## Finding the biaxial strain in the (001) plane that gives ZrTaCo4Si4 (Cmmm) a desired maximum zone-centre phonon frequency without LO shift

The question here is at which biaxial strain in the (001) plane the maximum zone-centre phonon frequency without LO shift of ZrTaCo4Si4 (Cmmm) reaches 562.6 cm⁻¹, within 3.0 cm⁻¹. Calculations with r2SCAN in the unnamed code are used to answer it. Calculations are available only at the following settings: -1.6, -0.8, 0, +0.8 and +1.6 %.

Starting at 0 %, the result is 549.0 cm⁻¹.

Being below the target, this result calls for a second run to find the trend. At -0.8 % we obtain 564.4 cm⁻¹.

With that, the target is met within the tolerance, and the search ends.

An interpolation between the runs places the exact value of 562.6 cm⁻¹ at roughly -0.706 %.